# Search over biaxial strain in the (001) plane for a chosen mean nearest-neighbour distance of Zr4In5Co2 (P2/m)

Calculations with PBE in SIESTA 5.4.2 were used to find at which biaxial strain in the (001) plane the mean nearest-neighbour distance of Zr4In5Co2 (P2/m) came to 2.7404 Å, within 0.0002 Å. At no setting other than -1.5, 0, +1.5 and +3 % was a run possible.

The first run, at +1.5 %, gave 2.7400 Å. The value so far was too low. Since stretching a crystal usually moves its atoms apart, the next run used +3 %, which gave 2.7405 Å.

The result lay within the tolerance around the target of 2.7404 Å, so no further run was made. Interpolating between the runs, exactly 2.7404 Å would have been reached at about +2.70 %.